A search among crystals that contain strontium for a target formation energy

The question considered here is which of 12 crystals that contain strontium reaches a formation energy of -2.5320 eV/atom to within 0.0900 eV/atom. Calculations in VASP with PBEsol address it, candidate by candidate.

For each candidate, the volume per atom has been determined in previous calculations, as summarised in the table below.

```
candidate,structure,volume per atom (Å³)
SrPb3Se2S2,R-3m,27.473
Sr2SnPbO6,P4/mmm,14.283
SrMg2ZnIn,I4mm,25.359
SrCd4,I4/mmm,25.902
Sr2WO4,I4/mmm,13.951
Sr2TiCoO6,P4/mmm,11.139
SrCd2Bi2,P-3m1,31.591
Sr2NbInO6,Fm-3m,13.568
SrZnCuGe2,I-4m2,18.732
BaSrH3NO6,P-6,11.922
SrZnO2,R-3m,18.576
SrRuO3,Cmcm,11.877
```

For crystals that contain strontium, previous results suggest that the volume per atom and the formation energy tend to rise together: those with a larger volume per atom mostly have a higher formation energy. This serves as a guide in the present search.

As the first candidate, SrZnCuGe2 is calculated, yielding a formation energy of -0.4135 eV/atom.

The result is above the target, which points to a crystal with a smaller volume per atom. For Sr2TiCoO6, with a volume per atom of 11.139 Å³, the value obtained is -2.5532 eV/atom.

With this result, the crystal sought has been found, the target of -2.5320 eV/atom having been met after two runs.